The question was which of 8 crystals that contain tantalum had an elastic constant C12 of 56.18 GPa, within 3.00 GPa. We calculated the elastic constant C12 one candidate at a time, with vdW-DF in SIESTA. Each candidate had a mean nearest-neighbour distance from previous calculations. These values are listed below.

\begin{tabular}{lrr}
\hline
candidate & structure & mean nearest-neighbour distance (Å) \\
\hline
TaZnO3 & cubic perovskite & 2.173 \\
HfTaC2 & P-4m2 & 2.130 \\
LiTaO3 & R3c & 1.960 \\
TaHgO3 & cubic perovskite & 2.198 \\
TaCdO3 & cubic perovskite & 2.193 \\
Li2TaNbO6 & R-3 & 2.016 \\
TaCo3 & Cu3Au type & 2.600 \\
MgTaO3 & cubic perovskite & 2.177 \\
\hline
\end{tabular}

For crystals that contain tantalum, earlier data linked mean nearest-neighbour distance and elastic constant C12. A larger mean nearest-neighbour distance mostly came with a higher elastic constant C12. That guided which candidate we tried.

The search began with TaZnO3, which gave 100.93 GPa. Above the target. A crystal with a smaller mean nearest-neighbour distance was needed. We took LiTaO3 (1.960 Å), which gave 54.89 GPa. That was within the tolerance, so this crystal was the one sought. No more crystals were tried.